Goal: the pressure where Mn3Co2Ni7 (Pmmm)'s lattice parameter c comes to 10.5642 Å, within 0.0100 Å. Calculations are done with MEAM in LAMMPS 22 Jul 2025. Runs are possible only at 0, 4, 8 and 12 GPa.

The calculation at 0 GPa comes first. It gives 10.7008 Å. The result is too high. Recall that pressure usually shortens the lattice parameters. We therefore try 4 GPa and get 10.6271 Å.

The last two runs give a straight line. It reaches the target at about 7.4 GPa. We run at 8 GPa, the nearest setting, and get 10.5602 Å. This meets the target 10.5642 Å. No further runs are needed.